Finding the thickness of a film with (110) faces at which Cs2WCl6 (Fm-3m) has the desired mean nearest-neighbour distance

The aim is to find the thickness of a film with (110) faces at which the mean nearest-neighbour distance of Cs2WCl6 (Fm-3m) comes to 2.622 Å, within 0.001 Å. Calculations with r2SCAN in VASP are used for this. Only the settings 3.6, 7.2, 10.7 and 14.3 Å are available for runs.

Starting at 14.3 Å, the result is 2.647 Å. The first value, obtained at the extreme setting, exceeds the target. Only one side is left open, and the next run, with 7.2 Å, gives 2.635 Å.

Going further in the same direction, to 3.6 Å, gives 2.622 Å. The target is 2.622 Å, and this result falls within the tolerance. The search ends after three runs.